Here we search for the biaxial strain in the (0001) plane that brings the density of SiO2 (P6_222) to 2.350 g/cm³, to within 0.004 g/cm³. Each trial is a calculation with Tersoff in LAMMPS. Only -2.4, -1.2, 0, +1.2 and +2.4 % are available as settings for the runs, and any answer must be chosen from among them.

At 0 %, the starting point of the search, the result is 2.329 g/cm³. Because the current value is too low, we need to push it the other way. Here a basic physical fact helps: stretching a crystal usually lowers its density. Following it, we choose -2.4 % and obtain 2.373 g/cm³. The last two runs define a straight line that crosses the target at around -1.1 %. At -1.2 %, the closest setting to that, the result is 2.350 g/cm³. That result is close enough to the target, 2.350 g/cm³, and the search ends after three runs.